Using LDA in Quantum ESPRESSO, we calculate the band gap of 9 crystals of space group R3c one at a time until one comes to 2.2 eV, within 0.1 eV. Before these calculations, the structures were relaxed using PBE, which is not the method used for the values here.

For each candidate the mean atomic mass is known in advance, as shown in the following table.

```
candidate,mean atomic mass (u)
AlInO3,38.0
LiNbO3,29.6
MgSiO3,20.1
ScInO3,41.6
ZnSnO3,46.4
ScAlO3,24.0
ScGaS3,42.2
ScGaO3,32.5
TiFeO3,30.3
```

Earlier results for crystals of space group R3c show that those with a higher mean atomic mass mostly have a smaller band gap. This guides the choice of the next candidate.

The search begins with ScAlO3, which gives 4.6 eV.

The result lies above the target. We therefore move to AlInO3, with a higher mean atomic mass of 38.0 u, and obtain 2.2 eV.

Since the result lies within the tolerance, this is the crystal sought and no further candidates need checking.